Finding the biaxial strain in the (001) plane that gives Ge (diamond) a chosen Poisson's ratio

For Ge (diamond), the biaxial strain in the (001) plane is varied until the Poisson's ratio reaches 0.2577 within 0.0020, with each run calculated by PBEsol in Quantum ESPRESSO 7.5. The choice is limited to -3.6, -2.4, -1.2 and 0 %, because runs were possible only at these settings.

At 0 %, the first calculation gives 0.2132. With the first run at the limit of the range and its value too low, only the settings on the far side were left to try. −1.2 % came next and gave 0.2253. The last two runs give a linear estimate of about −4.4 %. The nearest setting to this is −3.6 %, where the result is 0.2567. The difference from the target is within the tolerance, and the search was complete after three runs.